The question was at which thickness of a film with (11-20) faces the mean nearest-neighbour distance of ScZnInO4 (R3m) would be 1.9630 Å, with a tolerance of 0.0010 Å. It was answered by runs with PBEsol in VASP. Calculations could be carried out only at 3.4, 5.1, 6.8 and 8.5 Å.

A first calculation at 3.4 Å yielded 1.9600 Å. The value from the first run was too low, and that run had already used a setting at the limit of the range. This left settings on one side only. The run with 6.8 Å gave 1.9758 Å.

The runs at 3.4 Å and 6.8 Å enclosed the target. A run at 5.1 Å, lying between them, gave 1.9632 Å. The target of 1.9630 Å was thereby met within the tolerance, and the search ended after three runs.